Screening crystals of three elements for a target minimum optical phonon frequency

To find a crystal among 11 crystals of three elements whose minimum optical phonon frequency equals 27 cm⁻¹ within 2 cm⁻¹, we calculated the minimum optical phonon frequency candidate by candidate using PET-MAD-S 1.6 in UPET.

As a guide to the search, the table below lists the mean atomic mass of each candidate, which is already known.

```
candidate,structure,mean atomic mass (u)
Zr4SeS7,R3m,55.7
Li3Mg2Bi2,C2/m,69.6
Y3GeF5,P-62m,48.3
Mg2PbSe3,P-3m1,82.1
GaInBi2,P-4m2,150.6
CuAu2Sn3,P-3m1,135.6
SrSn2Sb2,P-3m1,113.7
AlW3C2,P6_3/mmc,100.4
ZrTi5N6,C2/m,34.6
SiPbP2,P3m1,74.3
Cs4PCl,P-6m2,99.7
```

Since earlier results for crystals of three elements show that a lower minimum optical phonon frequency is mostly found where the mean atomic mass is higher, the search was directed accordingly.

For the first candidate, SiPbP2, we obtain a minimum optical phonon frequency of 67 cm⁻¹. As the value lies above the target, the search continued with SrSn2Sb2, which has a higher mean atomic mass of 113.7 u and gives 48 cm⁻¹. This is above the target, so we turned to a crystal with a higher mean atomic mass, namely CuAu2Sn3 (135.6 u), which gives 27 cm⁻¹. The crystal thus meets the target of 27 cm⁻¹ within the tolerance and is the one the search was aimed at.